Which of 11 crystals that contain niobium has a Young's modulus of 150.15 GPa, within 20.00 GPa? The Young's modulus is calculated with PET-OMat-S in UPET, one candidate at a time.

For each candidate, the formation energy is already known from earlier calculations and is given below.

```
candidate        formation energy (eV/atom)
Nb2Se8I (I422)                      -0.5648
Ta3Nb3P5C (R32)                     -0.4133
NbRu (P4/mmm)                       -0.1571
Ta2Nb3N5 (C2)                       -1.1731
Nb5S4 (I4/m)                        -0.8782
NbMoN (P4/nmm)                      -0.7122
Ta2NbW3C6 (Cm)                      -0.2145
YNbCS (R3m)                         -0.9860
LaNbCoAu (Amm2)                     -0.0460
Ta5Nb3N8 (Amm2)                     -1.0962
TiNbSi3Ge (C2)                      -0.4924
```

Since earlier results for crystals that contain niobium show that those with a higher formation energy mostly have a lower Young's modulus, the formation energy of each candidate offered a guide to where its Young's modulus would lie. The search starts with Nb5S4, which gives a Young's modulus of 194.53 GPa. This is too high, so a crystal with a higher formation energy is next: NbMoN, whose formation energy is -0.7122 eV/atom. It gives 362.68 GPa. Contrary to the rule of thumb, NbMoN lies further from the target, which shows that the formation energy alone does not decide the result. The search goes on. With the value too high, a candidate with a higher formation energy follows. Ta2NbW3C6, whose formation energy is -0.2145 eV/atom, gives 484.81 GPa. With Ta2NbW3C6, the result moved in the wrong direction, so the formation energy does not fully determine the outcome. The search continues from here. With the value too high, a candidate with a higher formation energy follows. LaNbCoAu, whose formation energy is -0.0460 eV/atom, gives 67.87 GPa. According to a straight line through the last two results, a formation energy of about -0.0793 eV/atom should meet the target. The closest of the remaining crystals is NbRu, with -0.1571 eV/atom, which gives 136.67 GPa. This crystal is the one that was looked for, and the search ends after five runs.